Pressure as a route to a target Fermi velocity in YC2 (I4/mmm)

Which pressure gives YC2 (I4/mmm) a Fermi velocity of 9.55 ×10⁵ m/s, within 0.03 ×10⁵ m/s, is determined here by calculations with PBE in CP2K. Runs could be performed at 0, 3, 6 and 12 GPa and at no other settings.

A first calculation at 0 GPa gives 9.48 ×10⁵ m/s. With the first run placed at the extreme end of the range and its result too low, the search could only move in one direction. 6 GPa was therefore tried next, giving 9.78 ×10⁵ m/s.

Next comes 3 GPa, between 0 GPa and 6 GPa, whose results enclose the target. It gives 9.64 ×10⁵ m/s. The search therefore ends without a match. Its closest result is 9.48 ×10⁵ m/s, obtained with 0 GPa. The target of 9.55 ×10⁵ m/s lies between the results for 0 GPa and 3 GPa, and a straight line through them would reach it at roughly 1.3 GPa.